### Finding the pressure that gives Si3Ge3PbC (R3m) the wanted density

The task here is to find the pressure at which Si3Ge3PbC (R3m) has a density of 5.40 g/cm³, allowing 0.02 g/cm³ either way. The calculations use PBEsol in GPAW. For this question, I am limited to 0, 1.5, 3 and 6 GPa.

I begin at 1.5 GPa, which gives 5.50 g/cm³. My result is too high at this point. Since pressure raises the density, the next setting should be 0 GPa. It gives 5.40 g/cm³. That meets the tolerance, and the search is complete.